Here we search for one setting. What share of Br replaced by Cl brings the density of AgBr (rock salt) to 6.03 g/cm³? We accept any result within 0.04 g/cm³. The runs use GPAW with PBE. Runs are possible at 0, 25, 50, 75 and 100 %, and at no other setting.

Our starting point is 0 %. There the value is 6.25 g/cm³.

The first run sat at the edge of the available settings. Its result was too high, so every remaining candidate lies on one side. We try 25 % and get 6.05 g/cm³. That is within the tolerance, so the search ends.